### A target mean nearest-neighbour distance among crystals that contain molybdenum

Among 14 crystals that contain molybdenum, we look for one with a mean nearest-neighbour distance of 2.692 Å, to within 0.030 Å. Candidates are calculated one after another with HSE06 in the unnamed plane-wave code. The mean atomic mass is already known for each candidate and is listed below.

```
candidate	mean atomic mass (u)
CaMoO4 (I4_1/a)	33
AlMo3 (Pm-3n)	79
Ni3Mo (Pmmn)	68
TiRu2MoN4 (P3m1)	50
Ti6TaCu4Mo (I4/mmm)	68
Al2W5Mo (P-4m2)	134
CoNi2Mo2Si4 (P3m1)	53
MoAs (WC type)	85
TaW2Mo (Heusler)	161
Al3Mo4 (P6/mmm)	66
NbVMo2 (P4/mmm)	84
Mo2C (CdI2 type)	68
Pt4Mo (I4/m)	175
TaMoCN (R3m)	76
```

Among crystals that contain molybdenum, a higher mean atomic mass has mostly gone with a larger mean nearest-neighbour distance in earlier results. The search uses this as a guide.

The search begins with CoNi2Mo2Si4, which gives 2.324 Å. To raise the result, NbVMo2 is taken next, with a higher mean atomic mass of 84 u. It gives 2.709 Å. The tolerance is met, and the search ends with this crystal.